At which strain along [010] under uniaxial stress does the density of WMoO6 (P2_1) reach 5.64 g/cm³, to within 0.01 g/cm³? Calculations with PET-OMAD-S in UPET are used to find out. Runs are possible at -3, -1.5, 0, +1.5 and +3 % and at no other settings.

The first run, at −1.5 %, gives 5.72 g/cm³. As things stand the result is too high. We know that stretching a crystal usually lowers its density, and this points towards 0 %. That setting gives 5.69 g/cm³. A linear estimate from the last two runs puts the target at roughly +2.5 %. We therefore run at +3 %, the closest available setting, and obtain 5.55 g/cm³. A straight line through the last two runs reaches the target at about +1.1 %. The nearest available setting is +1.5 %, which gives 5.65 g/cm³. This is within the tolerance of the target, and the search is complete.